Finding the right biaxial strain in the (001) plane for a target density in LuScTa2O8 (P2)

My question here is simple: what biaxial strain in the (001) plane brings the density of LuScTa2O8 (P2) to 7.89 g/cm³, give or take 0.02 g/cm³? To find out, I ran MACE-MPA-0 calculations in MACE. The settings available to me were limited to -1.6, -0.8, 0, +0.8 and +1.6 %.

I started at 0 % and got 7.97 g/cm³. So far the value was too high. It is well established that stretching a crystal usually lowers its density, so the next setting to try was +1.6 %, and it gave 7.82 g/cm³. By a straight line through the last two points, the target should lie around +0.85 %. At +0.8 %, the nearest setting, the result is 7.89 g/cm³. That result lies within the tolerance, so three runs were all it took.